A search among crystals that contain scandium for a chosen effective hole mass

Among 9 crystals that contain scandium, I looked for one with an effective hole mass of 1.28 mₑ, within 0.07 mₑ, calculating the effective hole mass with PBEsol in SIESTA for one candidate at a time. All structures had first been relaxed with PBE, and the calculations were made on those. From earlier calculations, the band gap of every candidate is already known. The values are as follows.

```
candidate,band gap (eV)
Sc3Zn2GaO8 (R-3m),2.83
ScAlInN3 (P2_1/m),1.62
LuScTa2O8 (P2),3.92
YSc3InN5 (R3m),0.44
YSc2Al2GaN6 (C2),1.12
LuScAl2O6 (R3),4.54
La2ScAlO6 (P4/mmm),2.85
Sc3GaInN5 (R3m),1.05
Sc3Al3In2N8 (Pm),1.78
```

The search was guided by a trend seen in earlier results for crystals that contain scandium, namely that a larger band gap mostly comes with a larger effective hole mass. Starting with Sc3GaInN5, I obtained an effective hole mass of 0.61 mₑ. Since this falls short of the target, I turned to a crystal with a larger band gap, namely Sc3Al3In2N8 (1.78 eV), and obtained 0.66 mₑ. As the value was too low, I moved to Sc3Zn2GaO8, whose band gap of 2.83 eV is larger. It gave 1.43 mₑ. I regret that the search ended without finding a crystal that meets the requirement. By the rule that guided it and by the results obtained, the band gap of the wanted crystal should fall between 1.78 eV and 2.83 eV. No untried candidate lies in that interval. Of all the crystals computed, Sc3Zn2GaO8 came closest, with 1.43 mₑ.